At which pressure does ZnGa4CdO8 (F-43m) have an electronic permittivity of 4.118, to within 0.010? We address this with PBEsol calculations in VASP. Calculations could be carried out at 0, 5, 10 and 20 GPa and at no other settings.

The first run, at 0 GPa, gives 4.388. Since the first setting lies at one end of the range, a result that is too high leaves only one side open. The search moves to 5 GPa. This run gives 4.299. By a linear estimate, the target lies at roughly 15.2 GPa. The run is made at 20 GPa, the nearest available setting. It returns 4.121. The tolerance is met, and the search stops after three runs.